This search looks for the strain along [001] under uniaxial stress at which Ca (I4/mmm) reaches a volume per atom of 42.149 Å³, within 0.010 Å³. I ran the calculations with PBE in GPAW 26.7.0. Calculations can be carried out at -2, -1, 0, +1 and +2 % and at no other setting.

I began with a run at 0 %, which gave 42.097 Å³.
At this point the result is too low. I know that stretching a crystal usually gives it more volume, so the next setting to try is +1 %. It gave 42.147 Å³.
The result lies within the tolerance of the target, so no further runs are needed.